Which of 10 crystals of space group Cm that contain phosphorus attains a formation energy of -0.281 eV/atom, within a tolerance of 0.010 eV/atom? Candidates are calculated in turn, at the PBEsol level in VASP.

For each candidate the volume per atom has been computed before, and the results are set out here.

| candidate | volume per atom (Å³) |
|---|---|
| Sc4TiPN4 | 12.123 |
| Al4SbAsP2 | 23.081 |
| Mg2Be4P3N | 12.586 |
| Ga6SbAs3P2 | 22.650 |
| AlGa4As3P2 | 21.657 |
| Al4InSb2P3 | 24.671 |
| Ga4SbAsP2 | 22.696 |
| NaLiP2Se4 | 21.505 |
| In4SbAsP2 | 28.276 |
| AlIn4AsP4 | 24.805 |

Among crystals of space group Cm that contain phosphorus, a larger volume per atom has generally gone together with a higher formation energy in earlier results. The search makes use of this.

1. We begin with NaLiP2Se4, which gives -0.457 eV/atom.
2. As the result falls short of the target, the next candidate should have a larger volume per atom. Al4SbAsP2, with 23.081 Å³, yields -0.374 eV/atom.
3. On a linear estimate from the last two results, the target corresponds to a volume per atom of roughly 24.847 Å³. The closest remaining candidate is AlIn4AsP4, at 24.805 Å³, which yields -0.261 eV/atom.
4. A straight line through the last two results puts the target at a volume per atom of about 24.500 Å³. Of the remaining candidates, Al4InSb2P3 comes nearest (24.671 Å³), and it gives -0.283 eV/atom.

This crystal therefore meets the requirement, and the search is complete.